Using SIESTA with PBE, I determine which of 9 crystals of space group P4/mmm that contain chlorine has a maximum zone-centre phonon frequency without LO shift of 255 cm⁻¹, to within 6 cm⁻¹, by calculating one candidate after another.

From earlier calculations I already have the mean nearest-neighbour distance for every candidate:

```
candidate  mean nearest-neighbour distance (Å)
K2CdHgCl6                                2.833
Cs5ICl4                                  3.539
Rb2PdCl4                                 2.631
K5ICl4                                   3.243
Rb5ICl4                                  3.381
K2ReCl2F4                                2.484
Au2BrCl                                  3.003
Tl2PdCl4                                 2.611
CaMgCl4                                  2.828
```

Earlier results for crystals of space group P4/mmm that contain chlorine show that those with a larger mean nearest-neighbour distance mostly have a lower maximum zone-centre phonon frequency without LO shift. I use this to guide the choice of the next candidate.

I start with Au2BrCl. Its maximum zone-centre phonon frequency without LO shift comes out as 185 cm⁻¹.

The value is below the target. I move to CaMgCl4, whose mean nearest-neighbour distance is smaller (2.828 Å), and obtain 257 cm⁻¹.

That matches the target of 255 cm⁻¹ within the tolerance, and I stop after two runs.